This search asks which of 11 crystals that contain tin reaches a maximum zone-centre phonon frequency without LO shift of 764.90 cm⁻¹, within 20.00 cm⁻¹. We use SevenNet-0+D3(BJ) in SevenNet and calculate one candidate at a time. Before starting, it helps to look at the bulk modulus of the candidates, which earlier calculations have already provided.

| candidate | structure | bulk modulus (GPa) |
|---|---|---|
| Ru2SnSeS2 | Pc | 108 |
| Ba3Ti2SnO9 | Cmm2 | 130 |
| Ba3HfSn2O9 | P4/mmm | 149 |
| RbKSn2O3 | R-3m | 23 |
| MgSn5O6 | P4mm | 25 |
| Ca2HfSnO6 | C2/m | 156 |
| Hf2GeSnO8 | Cmm2 | 199 |
| HfSn3SeS7 | P3m1 | 33 |
| Ti2SiSnO8 | Cmm2 | 222 |
| Zr2SiSnO8 | Cmm2 | 213 |
| Mg4Zr2SiSnN8 | P1 | 134 |

A useful guide here comes from earlier results for crystals that contain tin. In these, a higher bulk modulus is mostly found together with a higher maximum zone-centre phonon frequency without LO shift, and we chose candidates accordingly.

1. The calculation for Ru2SnSeS2, the first candidate, gives 373.59 cm⁻¹.
2. That lies below the target, so we move to Ti2SiSnO8, which has a higher bulk modulus of 222 GPa. The calculation gives 809.49 cm⁻¹.
3. A linear estimate from the last two results points to a bulk modulus of roughly 210 GPa. Among the crystals not yet calculated, Zr2SiSnO8 is nearest at 213 GPa, and we obtain 791.42 cm⁻¹.
4. The result is above the target. Following the rule of thumb, we turn to a lower bulk modulus and try Hf2GeSnO8 (199 GPa), which gives 782.58 cm⁻¹.

This is the crystal we were looking for, so the search ends here after four runs.